Among 13 crystals of three elements, the workflow searches for one with a minimum direct gap of 1.763 eV within 0.070 eV. The minimum direct gap is obtained from LDA calculations in CP2K, one candidate at a time. The mean atomic mass of each candidate is already known and is listed below.

```json
[
  {"candidate": "AlGa2Sb3", "structure": "Imm2", "mean atomic mass (u)": 88.62},
  {"candidate": "Al3As2P", "structure": "I-4m2", "mean atomic mass (u)": 43.63},
  {"candidate": "ZnCd2Se3", "structure": "P3m1", "mean atomic mass (u)": 87.85},
  {"candidate": "MgTiO3", "structure": "Pnma", "mean atomic mass (u)": 24.03},
  {"candidate": "AlInS3", "structure": "P6_3/mmc", "mean atomic mass (u)": 47.60},
  {"candidate": "Mg5ZnSe6", "structure": "R3", "mean atomic mass (u)": 55.06},
  {"candidate": "ScAlAs2", "structure": "P3m1", "mean atomic mass (u)": 55.45},
  {"candidate": "MgZn2S3", "structure": "P3m1", "mean atomic mass (u)": 41.87},
  {"candidate": "AlGa4P5", "structure": "R3m", "mean atomic mass (u)": 46.07},
  {"candidate": "Sc3AlN4", "structure": "P-6m2", "mean atomic mass (u)": 27.23},
  {"candidate": "GeCO4", "structure": "F-43m", "mean atomic mass (u)": 24.77},
  {"candidate": "Ca2NCl", "structure": "R-3m", "mean atomic mass (u)": 32.40},
  {"candidate": "Ti2N2O", "structure": "Cmc2_1", "mean atomic mass (u)": 27.95}
]
```

For crystals of three elements, earlier results indicate that the minimum direct gap is mostly smaller where the mean atomic mass is higher. The search uses this to decide which candidate to try. The first calculation is for AlGa2Sb3. Its minimum direct gap comes out as 0.591 eV. Since the value is too low, a candidate with a lower mean atomic mass is chosen next. This is ScAlAs2, whose mean atomic mass is 55.45 u, and its result is 1.595 eV. The last two results, joined by a straight line, meet the target at a mean atomic mass of about 49.90 u. Of the remaining crystals, AlInS3 (47.60 u) is closest. It gives 1.121 eV. The result for AlInS3 moved away from the target, against the rule of thumb, so the mean atomic mass is not all that decides the outcome. The search continues. To bring the value up, the next candidate should have a lower mean atomic mass. The choice is Ca2NCl, at 32.40 u, which gives 2.257 eV. By a straight line through the two latest results, the target lies near a mean atomic mass of 39.01 u. So next is MgZn2S3, at 41.87 u: 2.164 eV. Since the value is too high, a candidate with a higher mean atomic mass is chosen next. This is AlGa4P5, whose mean atomic mass is 46.07 u, and its result is 1.702 eV. The search is complete after six runs, because this crystal matches the target within the tolerance.